# As4Se3S3 (single layer): finding the strain along a shortest lattice vector under uniaxial stress that gives the wanted effective hole mass

The question here is which strain along a shortest lattice vector under uniaxial stress gives As4Se3S3 (single layer) an effective hole mass of 0.72 mₑ, within 0.01 mₑ. I calculated it with PBEsol in GPAW 26.7.0 with local orbitals. I have 0, +1, +2 and +4 % to choose from when setting up runs, and nothing in between.

I began with 0 % and got 0.54 mₑ. Since the starting setting was already an extreme one and the result was too low, I could only move in one direction. The next run, with +1 %, gives 0.58 mₑ. By a straight line through the two latest results the target lies at about +4.5 %. At +4 %, the closest available, I get 0.72 mₑ. This meets the target of 0.72 mₑ within the tolerance, and I stopped after three runs.

Here are all the runs described above, in the order I made them.

| strain (%) | hole mass (mₑ) |
|---|---|
| 0 | 0.54 |
| 1 | 0.58 |
| 4 | 0.72 |